# Biaxial strain in the (100) plane required for a target mean nearest-neighbour distance in Si5Ge3 (Amm2)

The question here is at which biaxial strain in the (100) plane the mean nearest-neighbour distance of Si5Ge3 (Amm2) reaches 2.383 Å, within 0.002 Å. Calculations with Tersoff in LAMMPS 22 Jul 2025 are used to answer it. Calculations can be run only at the following settings: -2, -1, 0, +1 and +2 %.

The search begins at 0 %. The result is 2.373 Å.

So far the result is too low. It is known that stretching a crystal usually moves its atoms apart, and this points to +2 % as the next setting. That run gives 2.394 Å.

The straight line through the last two points crosses the target at about +1.0 %. Running at +1 %, the closest available setting, gives 2.383 Å.

That result is close enough to 2.383 Å, and the search stops.